**Screening crystals of space group I-4 by band gap**

Here is the search for a band gap of 2.48 eV, within 0.20 eV, among 14 crystals of space group I-4. The band gap was calculated for one candidate at a time, with MS2 in VASP. The crystal structures themselves come from an earlier relaxation with r2SCAN.

Here are the candidates with their mean atomic mass, which we already know:

| candidate | mean atomic mass (u) |
|---|---|
| ZnAg2GeTe4 | 108.02 |
| MgHgGe2As4 | 83.73 |
| MgHgGePbAs4 | 100.55 |
| NaLaHfSnO6 | 55.51 |
| SiGeSn2O8 | 38.84 |
| HfSi4C5 | 35.09 |
| Zr2SiGeO8 | 34.26 |
| MgHgPb2As4 | 117.37 |
| Cd2GeSnAs4 | 89.48 |
| AlAgSnTe4 | 109.14 |
| ZnAgAuGeTe4 | 119.16 |
| Ni3P | 51.76 |
| ZnAlGaSe4 | 68.28 |
| Hf2SiGeO8 | 48.81 |

Past results for crystals of space group I-4 show the mean atomic mass and band gap moving in opposite directions for the most part, with a higher mean atomic mass generally meaning a smaller band gap. That shaped the order of the search. Zr2SiGeO8 was calculated first and gave a band gap of 4.45 eV. With the result too high, I turned to ZnAlGaSe4, which has a higher mean atomic mass (68.28 u), and obtained 2.49 eV. So this is the crystal in question, and the search ended after two runs.